**Matching a wanted maximum gap near the Fermi level among arsenic-doped crystals that contain germanium**

The task: find among 9 arsenic-doped crystals that contain germanium one whose maximum gap near the Fermi level is 0.586 eV, within 0.030 eV. I worked through the candidates one at a time with PBE in the unnamed code.

I started from earlier calculations, which provide the distance to the site's neighbours of every candidate, as listed below.

| candidate | crystal structure | defect | mean distance to neighbours (Å) |
|---|---|---|---|
| LaYGeO5 | Pc | As-doped, cell of 32 atoms | 2.304 |
| Si3Ge2 | C2/m | As-doped, cell of 40 atoms | 2.503 |
| Si7Ge4Sn | Cm | As-doped, cell of 24 atoms | 2.541 |
| Si3Ge5 | P3m1 | As-doped, cell of 72 atoms | 2.502 |
| Si5Ge3 | P-43m | As-doped, cell of 64 atoms | 2.456 |
| Ge3C5 | P-43m | As-doped, cell of 64 atoms | 1.963 |
| Ga4GeS8 | C2/m | As-doped, cell of 39 atoms | 2.505 |
| SiGe | wurtzite | As-doped, cell of 48 atoms | 2.464 |
| Si7Ge8Sn | Cm | As-doped, cell of 32 atoms | 2.465 |

Earlier results for arsenic-doped crystals that contain germanium show that those with a larger distance to the site's neighbours mostly have a smaller maximum gap near the Fermi level, and I used this to guide my choice. I started with As-doped Ga4GeS8, which gives 0.241 eV. Since the value is too low, I chose As-doped Si5Ge3, with a distance to the site's neighbours of 2.456 Å, which is smaller. The result is 0.565 eV. This is the crystal I was looking for, and the search ends after two runs.